Finding the pressure that gives LiI (rock salt) its target minimum direct gap

This memo tracks a search: for LiI (rock salt), what pressure brings the minimum direct gap to 6.26 eV within 0.01 eV? Each run uses G0W0@PBE in ABINIT 10.8.3. Structural relaxation was done separately and earlier, with r2SCAN. Keep in mind that the calculations can only be done at 0, 0.5, 1 and 2 GPa.

The first run, at 0.5 GPa, gives 6.04 eV. That is too low, and one run does not show which way to move, so the second run goes at 2 GPa. It gives 6.26 eV. That result is within the tolerance, which wraps up the search after two runs.